### Dependence of the mean nearest-neighbour distance of Hf3Al3C5 (P6_3/mmc) on the biaxial strain in the (0001) plane

The aim is to find the biaxial strain in the (0001) plane at which the mean nearest-neighbour distance of Hf3Al3C5 (P6_3/mmc) reaches 2.1134 Å, within 0.0010 Å. Calculations with PBEsol in the unnamed code are used to answer this. Calculations are available only at the settings -1, -0.5, 0, +0.5 and +1 %.

The search begins at −1 %, where the result is 2.1104 Å.
At this stage the value was too low. It is known that stretching a crystal usually moves its atoms apart. The search therefore turned to 0 %, and the result was 2.1212 Å.
A linear estimate from the last two results places the target near −0.72 %. The closest setting that can be used is −0.5 %, and it yields 2.1162 Å.
Although the target of 2.1134 Å lies between the results for −1 % and −0.5 %, which are adjacent settings, neither result is within the tolerance. Of the two, −0.5 % comes closest, giving 2.1162 Å. Interpolating linearly between them, the target would be reached at about −0.74 %.